Question: at which strain along [001] under uniaxial stress does the birefringence of MgS (rock salt) reach -0.0017, within 0.0006? We answer this with PBEsol calculations in VASP. The list of possible settings is fixed: -1.5, -1, -0.5 and 0 %. Runs at other settings are not possible.

Starting point: 0 %. This gives 0.0000.

Run one sat at the edge of the available settings. The value it gave was too high. So the search can only move one way from here. Next up is -0.5 %, which gives -0.0021.

This value is close enough to the target of -0.0017. The search took two runs.